**Selecting among cadmium-doped crystals that contain oxygen by change in volume per atom**

Among 14 cadmium-doped crystals that contain oxygen, one with a change in volume per atom of -1.4 % is wanted, to within 0.2 %. The change in volume per atom is obtained for each candidate in turn with PET-OMat-S, using UPET 0.3.1.

Earlier calculations provide the distance to the site's neighbours of every candidate, as listed in the following table.

| candidate | crystal structure | defect | mean distance to neighbours (Å) |
|---|---|---|---|
| Al3GaO6 | Cm | Cd-doped, cell of 40 atoms | 2.1065 |
| Be2Al3GaO8 | Pm | Cd-doped, cell of 42 atoms | 2.1335 |
| GaBO3 | R-3c | Cd-doped, cell of 40 atoms | 2.2665 |
| Ta2O5 | C2/c | Cd-doped, cell of 28 atoms | 2.2268 |
| Sc2AlInO6 | R3 | Cd-doped, cell of 40 atoms | 2.2896 |
| BPO4 | I-4 | Cd-doped, cell of 30 atoms | 2.1135 |
| MgAl2O4 | Cmcm | Cd-doped, cell of 70 atoms | 2.2240 |
| GdBi2IO4 | P4/mmm | Cd-doped, cell of 32 atoms | 2.4701 |
| La2SO2 | P-3m1 | Cd-doped, cell of 30 atoms | 2.4897 |
| LaYO3 | P3m1 | Cd-doped, cell of 30 atoms | 2.2912 |
| ZnSnO3 | R-3 | Cd-doped, cell of 40 atoms | 2.3191 |
| BaCu2O2 | I4_1/amd | Cd-doped, cell of 30 atoms | 2.1903 |
| SrO | rock salt | Cd-doped, cell of 32 atoms | 2.5630 |
| ScGaCu2O4 | P-3m1 | Cd-doped, cell of 32 atoms | 2.2577 |

Earlier results for cadmium-doped crystals that contain oxygen show that those with a larger distance to the site's neighbours mostly have a smaller change in volume per atom. This trend, which holds for cadmium-doped crystals that contain oxygen, guides the choice of candidates.

The search starts with Cd-doped GaBO3, which gives 4.5 %. The value is too high. A crystal with a larger distance to the site's neighbours is taken next, Cd-doped La2SO2 (2.4897 Å), and gives -0.7 %. On a straight line through the two latest results, the target corresponds to a distance to the site's neighbours of about 2.5197 Å. Among the remaining candidates Cd-doped SrO is nearest, with 2.5630 Å. Its value is -1.4 %. Being within the tolerance, this crystal satisfies the search, and no further candidates are examined.